**Tuning the volume per atom of SiO2 (rutile) through the strain along [001] under uniaxial stress**

For SiO2 (rutile), the goal is a volume per atom of 7.967 Å³ within 0.005 Å³, and PBEsol calculations in VASP are used to find the strain along [001] under uniaxial stress that achieves it. Because the runs could be performed only at 0, +1, +2 and +3 %, the search for the wanted value is restricted to these settings.

The search opens with a run at 0 %, which gives 7.867 Å³. The value so far was too low. Because stretching a crystal usually gives it more volume, the next run used +2 %, which gave 7.932 Å³. A linear estimate from the last two runs points to about +3.1 %, so we run at +3 %, the closest available setting, and obtain 7.965 Å³. This lies within the tolerance, so the search ends here.